## A crystal with the target bulk modulus among crystals that contain nickel

Among 11 crystals that contain nickel, I searched for one whose bulk modulus equals 154 GPa to within 4 GPa, using SevenNet-l3i5 calculations in SevenNet 0.13.0, one candidate at a time. The table below gives the volume per atom of every candidate, taken from earlier calculations.

| candidate | structure | volume per atom (Å³) |
|---|---|---|
| Al5Ni | P4/mmm | 14.77 |
| Zr6In2Ni | P-62m | 21.82 |
| Cd3Ni3Au2 | Pmmm | 16.28 |
| CoNiRuSi6 | P3m1 | 13.64 |
| CoNiPt2 | Pmmm | 13.43 |
| Al12Ni2Rh6IrRu3 | Fmm2 | 13.34 |
| NiPd5Ge3 | Amm2 | 14.96 |
| Ni3CuSn2 | P6/mmm | 16.50 |
| TiNiSi | half-Heusler | 14.31 |
| Al3NiCu | P3m1 | 14.35 |
| Nb2NiPtSi2 | P2_1/m | 14.56 |

I picked the next candidate using a trend seen in earlier results for crystals that contain nickel, where those with a larger volume per atom mostly have a lower bulk modulus.

1. The bulk modulus of Ni3CuSn2, the first candidate, is 120 GPa.
2. Because this is too low, I picked Nb2NiPtSi2 next, with a smaller volume per atom (14.56 Å³). The calculation yields 203 GPa.
3. Linearly, the last two results suggest a volume per atom of roughly 15.71 Å³. The nearest remaining candidate, Cd3Ni3Au2 (16.28 Å³), gives 125 GPa.
4. The last two results, joined by a straight line, point to a volume per atom of about 15.64 Å³. Among those left, NiPd5Ge3 is closest, at 14.96 Å³. It yields 152 GPa.

The search therefore ends here, with this crystal as the one sought.